### A search among crystals of space group R-3m that contain antimony for a given density of states near the Fermi level

We want to find, among 9 crystals of space group R-3m that contain antimony, one whose density of states near the Fermi level is 0.531 states/eV per atom to within 0.020 states/eV per atom. Each candidate is calculated in turn with r2SCAN in GPAW.

From previous calculations we already know the volume per atom of each candidate. These values are listed here.

```
candidate  volume per atom (Å³)
AlSb                     22.537
GaInSb2                  25.723
MgGeSb2                  24.910
V3BiSb                   18.365
Ta3Sb2                   21.194
V3Sb2                    17.879
Zn2SbBr                  23.514
Sb                       31.283
Mo3Sb2                   19.551
```

The choice is guided by a pattern seen in earlier results for crystals of space group R-3m that contain antimony: a larger volume per atom mostly comes with a lower density of states near the Fermi level. For Zn2SbBr, the first candidate, the calculation yields 0.235 states/eV per atom. Because the result is too low, we choose Mo3Sb2 next, whose volume per atom of 19.551 Å³ is smaller. Its value is 0.664 states/eV per atom. A linear estimate based on the last two results points to a volume per atom of about 20.780 Å³. Among the candidates still open, Ta3Sb2 (21.194 Å³) is nearest, giving 0.536 states/eV per atom. This crystal meets the tolerance, and the search closes after three runs.